On the choice of biaxial strain in the (001) plane that gives YF3 (Pnma) a desired minimum direct gap

For YF3 (Pnma), the aim is to find the biaxial strain in the (001) plane at which the minimum direct gap comes to 8.80 eV within 0.01 eV. Calculations with mBJ, carried out in VASP 6.6.1, settle the matter. The crystal structures used here had been relaxed beforehand with PBE. The search is confined to the settings 0, +1.5, +3 and +4.5 %, since these are the only ones at which a run can be made.

A first calculation at 0 % yields 9.03 eV.

The search began at an end of the available settings, where the result proved too high. With every remaining option on the opposite side, the natural next step was +3 %, and it produced 8.90 eV.

On a linear estimate based on the last two runs the target lies at roughly +5.3 %. Of the settings available, +4.5 % comes closest, and there the result is 8.80 eV.

This meets the target 8.80 eV within the tolerance, which concludes the search after three runs.